Which of 12 crystals that contain nitrogen has an effective electron mass of 0.19 mₑ, within 0.01 mₑ? To answer this, the effective electron mass was calculated for one candidate at a time with r2SCAN in the unnamed code. Before these calculations, the structures had been relaxed with PBEsol. Each candidate's band gap has been obtained in earlier calculations. The values are summarised in the following table.

| candidate | structure | band gap (eV) |
|---|---|---|
| YAl4Ga4InN10 | Pm | 1.71 |
| Ga3In2AsN4 | P1 | 0.60 |
| ScAl3Ga2N6 | Cm | 3.62 |
| Mg4Si2GeSnN8 | P1 | 3.23 |
| Ge2SnN4 | R3m | 1.39 |
| Zr3Si3N8 | P-6 | 2.52 |
| Si4GeSnN8 | Pm | 3.26 |
| Hf2GeN4 | Pm | 1.73 |
| Ge3Sn3N8 | C2 | 1.00 |
| YGa2InN4 | P3m1 | 1.13 |
| GeSn5N8 | Pm | 0.67 |
| SiGeSn4N8 | Pm | 1.26 |

Since, for crystals that contain nitrogen, a larger band gap has mostly been found together with a larger effective electron mass, this trend served as a guide for the choice.

First in line is Hf2GeN4, yielding 0.42 mₑ. Too high. A crystal with a smaller band gap is chosen, Ga3In2AsN4 (0.60 eV), and gives 0.07 mₑ. A linear estimate from the last two results places the target near a band gap of 0.99 eV, so Ge3Sn3N8, at 1.00 eV the closest among those left, is calculated next. It yields 0.15 mₑ. The linear estimate based on the last two results is a band gap of about 1.20 eV. Of the candidates not yet calculated, SiGeSn4N8 (1.26 eV) lies nearest and yields 0.19 mₑ. This matches 0.19 mₑ within the tolerance, and the search ends with this crystal.